Which of 14 films with (100) faces has a minimum direct gap of 4.740 eV, within 0.100 eV? To find out, we calculate the minimum direct gap for one candidate after another with PBE in the unnamed plane-wave code.

For each candidate, the mean nearest-neighbour distance is known from earlier work, and the table below summarises it.

| candidate | crystal structure | film | mean nearest-neighbour distance (Å) |
|---|---|---|---|
| In2SbAs(100) | P-4m2 | 15.9 Å | 2.7452 |
| ScPO4(100) | I-4 | 5.7 Å | 1.6206 |
| Mg2SnO4(100) | Pbam | 13.0 Å | 2.0163 |
| GaAlAs2(100) | Pmn2_1 | 12.2 Å | 2.4658 |
| SnSiO4(100) | I-4 | 5.3 Å | 1.7093 |
| Sn4PbTe4Se(100) | I4mm | 6.8 Å | 2.8719 |
| KLaHf2O6(100) | Imm2 | 5.9 Å | 2.0882 |
| TiWO5(100) | Pmn2_1 | 5.7 Å | 1.7823 |
| ZnHg2TeS2(100) | Imm2 | 8.6 Å | 2.4327 |
| YSc4N5(100) | C2/m | 9.4 Å | 2.1034 |
| MgCd3HgTe5(100) | Imm2 | 7.0 Å | 2.8088 |
| Si2GeC(100) | Pmn2_1 | 12.4 Å | 2.0147 |
| Lu2Si3N4O3(100) | P-42_1m | 11.4 Å | 1.7518 |
| Na4MgTe2Cl2(100) | I4/mmm | 5.9 Å | 2.7705 |

To pick candidates, we rely on what earlier results for films with (100) faces show: those with a larger mean nearest-neighbour distance mostly have a smaller minimum direct gap. A first calculation for TiWO5(100) gives a minimum direct gap of 2.511 eV. Below target. The next choice is ScPO4(100), with a smaller mean nearest-neighbour distance of 1.6206 Å. Its result is 4.752 eV. That matches the target of 4.740 eV closely enough, and this crystal is the one the search was after.